## Searching crystals that contain oxygen for a chosen band gap

The task is to find, among 16 crystals that contain oxygen, a crystal whose band gap is 3.04 eV, to within 0.20 eV. Each candidate is calculated in turn with MS2 in GPAW 26.7.0. The following table shows the mean nearest-neighbour distance of the candidates, as found in earlier calculations.

| candidate | mean nearest-neighbour distance (Å) |
|---|---|
| CdO (rock salt) | 2.3482 |
| NiO (rock salt) | 2.0943 |
| LiBiO2 (I4_1/amd) | 2.3512 |
| KSrCO3F (P-6m2) | 1.8298 |
| SrGeO3 (cubic perovskite) | 2.0671 |
| LaO (rock salt) | 2.5604 |
| BaFe2PbO6 (P4/mmm) | 2.0970 |
| SrTiO3 (cubic perovskite) | 2.1196 |
| SrSnO3 (cubic perovskite) | 2.1985 |
| NaCNO (R3m) | 1.5047 |
| Ca3SiO (Pm-3m) | 2.5474 |
| BaTiO3 (cubic perovskite) | 2.1658 |
| SiGe2SnO8 (P-1) | 1.8472 |
| TiO2 (P4_2/nmc) | 1.8996 |
| Li4SO (P4/mmm) | 2.1866 |
| Ba2NiWO6 (Fm-3m) | 2.1327 |

Among crystals that contain oxygen, earlier results show a general pattern: where the mean nearest-neighbour distance is larger, the band gap is mostly smaller. This helps guide the search.

1. Our first choice is CdO, and its band gap turns out to be 0.00 eV.
2. Below the target: a smaller mean nearest-neighbour distance is needed, and KSrCO3F, at 1.8298 Å, gives 4.56 eV.
3. A straight line through the last two results puts the target at a mean nearest-neighbour distance of about 2.0026 Å. Of the remaining candidates, SrGeO3 comes nearest, with 2.0671 Å, and gives 0.29 eV.
4. A linear estimate from the two most recent results suggests a mean nearest-neighbour distance of roughly 1.9143 Å. The closest candidate left is TiO2, at 1.8996 Å, which yields 2.86 eV.

With this result the search ends: this crystal is the one that was looked for.